## Finding a crystal with a given band gap among crystals of space group C2/c

The target is a band gap of 0.9 eV, with a tolerance of 0.2 eV. There are 12 crystals of space group C2/c to choose from. We calculate them one at a time, with HSE06@PBE in GPAW 26.7.0. Keep in mind how the structures were prepared. They were relaxed earlier with r2SCAN. Each candidate has a known mean atomic mass. The following table lists them.

```
candidate	mean atomic mass (u)
SiGe	50.36
Pb3TeSe2	151.19
MgSi2SnO6	29.52
Mg2SeS	39.91
Cd2As3I	96.08
K2Bi4S7	87.58
K2P4S7	32.81
NaCaBO3	20.31
K2Sb4S7	60.74
Na3BSe3	45.24
CsLuC2O6	42.79
K2As4S7	46.33
```

Earlier work on crystals of space group C2/c gives us a hint. If the mean atomic mass is higher, the band gap is mostly smaller. We follow this hint when choosing. Let us begin with CsLuC2O6. Its band gap is 6.5 eV. The target is lower than this. We move to a crystal with a higher mean atomic mass. That is Cd2As3I, at 96.08 u. The result is 1.3 eV. The result is above what we want. We turn to Pb3TeSe2, which has a higher mean atomic mass of 151.19 u. Its calculation gives 0.8 eV. Here we have found the crystal we were looking for. No more candidates need checking.